Which uniaxial strain along z gives CdSe (wurtzite) an energy above the undeformed crystal of 2.6 meV/atom, within 0.3 meV/atom? This is found by calculation, with PBEsol in the unnamed code. Calculations are limited to -3, -2.4, -1.8, -1.2 and −0.6 %.

The first run, at −0.6 %, gives 0.3 meV/atom.

So far the result is too low. It is known that the energy rises as the crystal is deformed further. The search therefore moves to −1.8 %, which gives 2.4 meV/atom. The result is within the tolerance. The search is complete after two runs.